We look for the pressure that brings the band gap of MgZnO2 (P-4m2) to 3.84 eV, to within 0.02 eV, with HSE06@PBE calculations run in GPAW 26.7.0. Relaxation of the structures had been done earlier, with PBEsol. Only 0, 4, 8 and 12 GPa are available as settings for the runs.

A first calculation at 0 GPa yields 3.74 eV. With the starting setting at one end of the range giving too low a value, all remaining candidates lie on one side. Running 4 GPa gives 3.85 eV. That meets the target 3.84 eV within the tolerance. Search complete after two runs.